We want to know the share of W replaced by Re at which NbVW2 (P2/m) has a density of states near the Fermi level of 0.786 states/eV per atom, to within 0.007 states/eV per atom. The runs below were done with PBE in SIESTA 5.4.2. Keep in mind that runs exist for 0, 6.25, 12.5 and 25 % only.

Starting at 6.25 %, we obtain 0.734 states/eV per atom. The result is below the target. A single run does not tell us the direction, so a second one follows at 25 %, giving 0.639 states/eV per atom.

The last step went the wrong way, so the next run is at 0 %, on the other side. It gives 0.788 states/eV per atom. That is close enough to the target of 0.786 states/eV per atom, and the search ends after three runs. An interpolation between the runs suggests that exactly 0.786 states/eV per atom corresponds to about 0.23 %.